Here the biaxial strain in the (010) plane serves as the setting to be tuned. The goal is an effective hole mass of 2.517 mₑ for HfTi3O8 (Cmmm), within 0.009 mₑ, as calculated with PBE in VASP. The search is restricted to 0, +1.5, +3 and +4.5 %, since runs are possible at these settings alone.

Starting at 0 %, the calculation returns 2.688 mₑ. The first run was made at an extreme setting. Its result was too high. This left only the settings on one side as candidates. The next choice was +1.5 %, which gave 2.618 mₑ.

A linear estimate puts the target at roughly +3.7 %. The nearest setting, +3 %, gives 2.553 mₑ. Following a straight line through the two latest results, the target should lie near +3.8 %. The run is made at +4.5 % and yields 2.518 mₑ. The search is complete after four runs. At +4.5 %, the value is 2.518 mₑ.

The runs described above are summarised below in chronological order.

```json
[
  {"strain (%)": 0, "hole mass (mₑ)": 2.688},
  {"strain (%)": 1.5, "hole mass (mₑ)": 2.618},
  {"strain (%)": 3, "hole mass (mₑ)": 2.553},
  {"strain (%)": 4.5, "hole mass (mₑ)": 2.518}
]
```